Which of 11 films that contain yttrium has a surface energy of 2.40 J/m², within 0.07 J/m²? The surface energy is calculated with LDA in the unnamed code, one candidate at a time.

For each candidate, the mean nearest-neighbour distance from earlier calculations is as follows:

| candidate | crystal structure | film | mean nearest-neighbour distance (Å) |
|---|---|---|---|
| La2YScO6(010) | Cm | 3.7 Å | 2.093 |
| YP(001) | rock salt | 8.4 Å | 2.741 |
| NaYAsBr(11-20) | R3m | 16.5 Å | 2.779 |
| YSc2In2N5(010) | Imm2 | 6.9 Å | 2.240 |
| LaYO3(001) | C2/m | 17.2 Å | 2.250 |
| Y4Te4SeS(100) | Imm2 | 4.4 Å | 2.818 |
| YB6(111) | Pm-3m | 11.7 Å | 1.782 |
| YIr2Si2(100) | I4/mmm | 12.0 Å | 2.478 |
| Y2ScInN4(11-20) | R-3m | 8.3 Å | 2.199 |
| YTaC2(11-20) | R-3m | 4.9 Å | 2.187 |
| YBiTeO2(100) | I4mm | 7.8 Å | 2.331 |

The choice draws on earlier results for films that contain yttrium: there, a larger mean nearest-neighbour distance usually comes with a lower surface energy.

1. First calculated is Y4Te4SeS(100): 0.67 J/m².
2. Below the target. Next is YTaC2(11-20), whose mean nearest-neighbour distance is smaller at 2.187 Å, giving 3.11 J/m².
3. A straight line through the last two results puts the target at a mean nearest-neighbour distance of about 2.371 Å. Of the remaining candidates, YBiTeO2(100) comes nearest, at 2.331 Å, and gives 0.92 J/m².
4. The last two results, joined by a straight line, place the target at a mean nearest-neighbour distance of about 2.234 Å. YSc2In2N5(010), at 2.240 Å, is nearest and gives 1.15 J/m².
5. Since the result lies below the target, Y2ScInN4(11-20) comes next, with a smaller mean nearest-neighbour distance of 2.199 Å. Its value is 2.43 J/m².

The search ends here. This crystal meets the target of 2.40 J/m².